Which of these 13 films with (110) faces that contain germanium has an ionisation energy of 4.55 eV, to within 0.10 eV? We work through them one at a time with PBEsol in the unnamed plane-wave code.

For each candidate, the band gap is known from earlier calculations and is given in the following table.

```
candidate         crystal structure                    film  band gap (eV)
ThGeO4(110)                I4_1/amd                  12.8 Å           3.46
GeSe2(110)                     Pa-3                   4.8 Å           0.84
TiNiGe(110)            half-Heusler                  11.9 Å           0.15
In2GeTe(110)                  I-42d                   4.5 Å           1.22
Ca2Ge3O8(110)                  C2/m                  15.4 Å           3.02
GeO2(110)                    rutile                  15.7 Å           1.44
TiWSi2Ge2(110)                 F222                   4.1 Å           0.00
LiGe2N3(110)                 Cmc2_1                   4.8 Å           2.16
GePbSe2(110)                      –  9 Å, Ge at the surface           0.58
Ga2GeTe(110)                  I-42d                  12.6 Å           0.51
Cd2Ge2BiAs3(110)                  –  8 Å, Bi at the surface           0.33
Cd2Ge2As3N(110)                   –   8 Å, N at the surface           0.53
SiGe(110)               zinc blende         7.9 Å, H-capped           1.14
```

Among films with (110) faces that contain germanium, a larger band gap mostly goes with a higher ionisation energy, according to earlier results. This tells us where to look first.

We begin with TiWSi2Ge2(110) and obtain 4.35 eV.

The result is below the target. We move to a larger band gap and pick TiNiGe(110) (0.15 eV), which gives 4.22 eV.

The result for TiNiGe(110) moved away from the target, against the rule of thumb, so the band gap is not all that counts. We carry on with the search. Since we fell short, we look for a larger band gap. Ga2GeTe(110), at 0.51 eV, gives 4.58 eV.

This is close enough to the target of 4.55 eV, and the search ends with this crystal after three runs.